For Ga2CO (R3m), the thickness of a film with (11-20) faces giving a surface energy of 1.273 J/m² within 0.003 J/m² is located with PBEsol calculations in the unnamed plane-wave code. Computations were restricted to 4.9, 6.6, 8.2 and 9.9 Å.

Starting at 4.9 Å, the result is 1.395 J/m². With the first run at an end of the range and its value too high, the remaining candidates all lie on one side. 6.6 Å comes next and yields 1.282 J/m². Right direction, but not far enough. The next run, at 8.2 Å, gives 1.275 J/m². The result matches the target of 1.273 J/m² within tolerance, and no further runs are needed.